Our goal is a crystal with a band gap of 1.3 eV, allowing 0.1 eV either way. There are 10 crystals of space group Cc to choose from, and each calculation, done with LDA in Quantum ESPRESSO, covers one of them. A relaxation with PBEsol provided the crystal structures for these calculations.

To guide the choice, we use the mean atomic mass, which is known for all candidates:

| candidate | mean atomic mass (u) |
|---|---|
| Hf2SiN4 | 63.01 |
| Au2GeS3 | 93.79 |
| LiNbSO2 | 32.78 |
| SiO2 | 20.03 |
| Ag2PbTe3 | 134.29 |
| MgZn3O4 | 35.56 |
| Ag2GeTe3 | 111.86 |
| Ge2SiN4 | 32.77 |
| Al2InN3 | 35.13 |
| AlIn2P3 | 58.26 |

Earlier results for crystals of space group Cc show that those with a higher mean atomic mass mostly have a smaller band gap. We use this to guide the choice.

1. First up is Ag2PbTe3, with a result of 0.0 eV.
2. Since the result is too low, Au2GeS3 comes next. Its mean atomic mass of 93.79 u is lower. The calculation gives 0.3 eV.
3. Being below the target, the result points to a lower mean atomic mass. For AlIn2P3 (mean atomic mass 58.26 u), the calculation gave 1.3 eV.

The result is close enough, so the search can stop here with this crystal.